Finding the share of S replaced by Te that gives InS (single layer) the mean nearest-neighbour distance I want

The question is at which share of S replaced by Te the mean nearest-neighbour distance of InS (single layer) reaches 2.6385 Å, within 0.0200 Å, and PET-OMAD-S calculations in UPET are used to find it. The calculations can only be done at 0, 25, 50, 75 and 100 %, not at values in between.

The search begins at 50 %, which gives 2.6082 Å.

The value is below the target. With only one run there is no way to know which direction helps, so a second calculation at 75 % follows and yields 2.6872 Å.

No available setting hits the target. The neighbouring settings 50 % and 75 % bracket 2.6385 Å, yet both miss it by more than the tolerance, with 50 % coming closest at 2.6082 Å. Interpolating linearly between them puts the target at roughly 60 %.